Selecting from crystals of space group Pm that contain nitrogen by band gap

For 14 crystals of space group Pm that contain nitrogen, PBEsol calculations in SIESTA determine the band gap one crystal at a time until one matches 2.27 eV within 0.10 eV. A prior relaxation with PBE provides the crystal structures for these calculations. Each candidate comes with a known mean atomic mass, listed below.

\begin{tabular}{lr}
\hline
candidate & mean atomic mass (u) \\
\hline
Y4Ga3BN8 & 42.98 \\
Ga3In4BN8 & 49.46 \\
HfSi3Pb2N8 & 56.37 \\
GeSn2N4 & 52.30 \\
Hf2Si3PbN8 & 54.32 \\
LuSbPNF2 & 63.28 \\
ScAlGa2N4 & 33.43 \\
Si2GeN4 & 26.40 \\
V3Bi3N8 & 63.70 \\
Al3Ga3In2N8 & 39.49 \\
ScAl2InN4 & 33.72 \\
SiGe5N8 & 35.95 \\
Ga3BSb4N8 & 51.19 \\
HfSi2Ge3N8 & 40.33 \\
\hline
\end{tabular}

Earlier results for crystals of space group Pm that contain nitrogen show that those with a higher mean atomic mass mostly have a smaller band gap. This guides the choice among the candidates.

For Ga3In4BN8, the first candidate, the calculation yields 0.35 eV.

That is too low, so the next candidate has a lower mean atomic mass: ScAlGa2N4, at 33.43 u. It gives 2.59 eV.

The last two results, joined by a straight line, point to a mean atomic mass of about 35.72 u. Of the candidates left, SiGe5N8 lies closest with 35.95 u. It gives 2.31 eV.

With this result inside the tolerance, the search is complete.